Here we look for the strain along [100] under uniaxial stress at which the density of YTaSi2O8 (I-4m2) equals 5.62 g/cm³, within 0.01 g/cm³, based on SevenNet-l3i5 calculations in SevenNet 0.13.0. Runs are available only at the following settings: -2, -1, 0, +1 and +2 %.

A first run at 0 % yields 5.55 g/cm³.

The value so far is too low. Since stretching a crystal usually lowers its density, the next setting to try is −1 %, and it gives 5.58 g/cm³.

From a straight line through the two latest results, the target should be reached at roughly −2.3 %. At −2 %, the nearest setting available, the result is 5.62 g/cm³.

That falls within the tolerance, which completes the search in three runs.